## Adjustment of isotropic strain toward a set band gap for MoS2 (3R-MoS2 type)

The band gap of MoS2 (3R-MoS2 type) was to be brought to 0.92 eV, within 0.01 eV, by choosing the isotropic strain. Each run used r2SCAN+rVV10 in the unnamed plane-wave code. Runs were possible only at -2.53, -1.37, -0.45 and 0 %.

A first calculation at 0 % returned 1.02 eV. An initial value above the target, obtained at the limit of the range, left settings on only one side to try. Next was -1.37 %: 0.97 eV.

A straight line through the two latest runs gave about -2.74 % for the target, so the next run was at -2.53 %, the closest available. It gave 0.91 eV. As this lay within the tolerance, the search stopped here, having used three runs.